### Finding a crystal with a given minimum direct gap among crystals of space group R3m

This record follows a search through 8 crystals of space group R3m for a minimum direct gap of 2.1 eV, within 0.2 eV. Each candidate is calculated in turn with GLLB-SC, using GPAW. The structures used here are not relaxed with the same method. They were relaxed earlier with PBE.

For all candidates the mean atomic mass is already known. It is listed here.

| candidate | mean atomic mass (u) |
|---|---|
| SnPbTeSe | 133.1 |
| CdPbTeSe | 131.5 |
| BaTiO3 | 46.6 |
| TiSiC2 | 25.0 |
| ZnCdTe2 | 108.2 |
| Mg2AsI | 62.6 |
| SrTiO3 | 36.7 |
| SnPbTeS | 121.4 |

Earlier results for crystals of space group R3m show that those with a higher mean atomic mass mostly have a smaller minimum direct gap. This guides the choice of the next candidate. First we calculate CdPbTeSe, which gives 1.3 eV. Too low. Moving to a lower mean atomic mass, the search takes SnPbTeS, at 121.4 u, which returns 0.7 eV. SnPbTeS moves the result away from the target, against what its mean atomic mass would suggest. The search continues with this in mind. Since the value falls short of the target, Mg2AsI was taken next because of its lower mean atomic mass of 62.6 u. The result is 2.2 eV. So this is the crystal that was looked for, and no further candidates need to be checked.